Goal for TaWSe4 (P-6m2): find the strain along [11-20] under uniaxial stress at which its uniaxial stress reaches 1.05 GPa, within 0.20 GPa. We calculate this with PBE+D3(BJ) in GPAW 26.7.0. The available settings are limited to -1.5, -0.75, +0.75 and +1.5 %, and the answer must be sought among these.

First run at +1.5 %: 2.28 GPa. +0.75 % is the next setting to try, since the current value is too high and more stretching needs more tensile stress. It comes out at 1.17 GPa. That matches 1.05 GPa within the tolerance. Search finished.